We are looking among 13 crystals that contain titanium for one with a density of 7.98 g/cm³, to within 0.20 g/cm³. Each candidate is calculated separately with PET-OMat-S in UPET. We have the mean atomic mass for all candidates in hand. Here it is.

| candidate | mean atomic mass (u) |
|---|---|
| Ti4Co4NiRu (P4/mmm) | 58.7 |
| Ti3MoS8 (Cmmm) | 41.3 |
| TiCoNiSi6 (P3m1) | 37.1 |
| ScTiBi2O6 (R3) | 60.7 |
| ZrHfTi2O8 (C222) | 41.1 |
| TiTa2VGe4 (P2/m) | 93.9 |
| Ti5NbC2N2 (C2) | 38.4 |
| Ti2Pt2SeS7 (Cm) | 65.8 |
| TiTaSi2 (Immm) | 71.2 |
| HfTi5W2C8 (C2/m) | 55.1 |
| TiFeS2 (P-3m1) | 42.0 |
| Ti5Si3 (P6_3/mcm) | 40.4 |
| Ti2Cu5AgMo2 (P4mm) | 71.3 |

To pick candidates we lean on earlier results for crystals that contain titanium: those with a higher mean atomic mass mostly have a higher density. For TiFeS2, the first candidate, the density is 4.83 g/cm³. To bring the value up we choose a higher mean atomic mass: TiTaSi2 has 71.2 u and gives 7.74 g/cm³. Fitting a straight line to the last two results gives an estimated mean atomic mass of 73.6 u. Ti2Cu5AgMo2, at 71.3 u, is the best match left. It yields 8.27 g/cm³. End of search, three runs in total. To reach 7.98 g/cm³, the crystal would need a mean atomic mass between 71.2 u and 71.3 u, as both the results and the search rule indicate. None of the remaining untried candidates lies there. The closest value we obtained was 7.74 g/cm³, for TiTaSi2.